The search covers 8 antimony-doped crystals and seeks a change in volume per atom of -0.9 %, within 0.1 %. Each step is one CHGNet 0.3.0+D3(BJ) calculation in the chgnet package. Table: distance to the site's neighbours for each candidate, from earlier calculations.

```
candidate   crystal structure                      defect  mean distance to neighbours (Å)
WMoSe3S                  P3m1  Sb-doped, cell of 24 atoms                             2.70
Mo2TeSeS2                P3m1  Sb-doped, cell of 24 atoms                             2.79
Hg3AsSe4I              P6_3mc  Sb-doped, cell of 36 atoms                             2.75
HfZn2SnO6                  R3  Sb-doped, cell of 40 atoms                             2.03
ZrHfSe2S2                P3m1  Sb-doped, cell of 24 atoms                             2.90
TiSiC2                   P3m1  Sb-doped, cell of 48 atoms                             2.09
SiGe2Sn3N8               C2/m  Sb-doped, cell of 28 atoms                             2.10
Mo3TeSe4S                  Cm  Sb-doped, cell of 27 atoms                             2.74
```

Guide: among antimony-doped crystals, earlier results link a larger distance to the site's neighbours with a smaller change in volume per atom in most cases.

1. Starting with Sb-doped WMoSe3S, the calculation gives 3.0 %.
2. The value exceeds the target, so the choice moves to a larger distance to the site's neighbours. Sb-doped ZrHfSe2S2 (2.90 Å) gives -2.3 %.
3. A linear estimate puts the target at a distance to the site's neighbours of about 2.85 Å. Sb-doped Mo2TeSeS2, at 2.79 Å, is the nearest remaining candidate and gives -0.9 %.

The search is over: this is the crystal sought. Total: three runs.